Find the pressure at which ReMoSe4 (P-6m2) has a lattice parameter a of 3.2182 Å, within 0.0020 Å. The runs use PBE+D3(BJ) in VASP. Runs are possible only at 0, 1, 2 and 3 GPa.

Run 1, at 0 GPa, gives 3.2615 Å. So far the result is too high, and pressure usually shortens the lattice parameters. This points to 2 GPa, which gives 3.2312 Å. A linear estimate gives about 2.9 GPa. The nearest setting that can be run is 3 GPa. It gives 3.2188 Å. This is within the tolerance, and the search stops here, after three runs.